We look for the biaxial strain in the (0001) plane that brings the maximum zone-centre phonon frequency without LO shift of CdCl2 (R-3m) to 230.87 cm⁻¹, with a tolerance of 0.40 cm⁻¹, using r2SCAN+D3(BJ) calculations in VASP 6.6.1. Calculations are possible at -1.5, -0.75, 0, +0.75 and +1.5 %, but not at any setting in between.

A first run at 0 % yields 234.14 cm⁻¹.
This lies above the target, and one point alone does not tell us which way to move. At −0.75 % we obtain 235.96 cm⁻¹.
A linear estimate from the last two runs puts the target at about +1.35 %. The nearest setting we can use is +1.5 %, giving 229.74 cm⁻¹.
From a straight line through the two most recent points, the target lies near +1.09 %. At +0.75 %, the nearest available setting, the result is 231.73 cm⁻¹.
The target of 230.87 cm⁻¹ lies between the results for +0.75 % and +1.5 %, which are neighbouring settings, but neither result falls within the tolerance. The closer of the two is +0.75 %, with 231.73 cm⁻¹. A straight line between the two results would reach the target at about +1.07 %.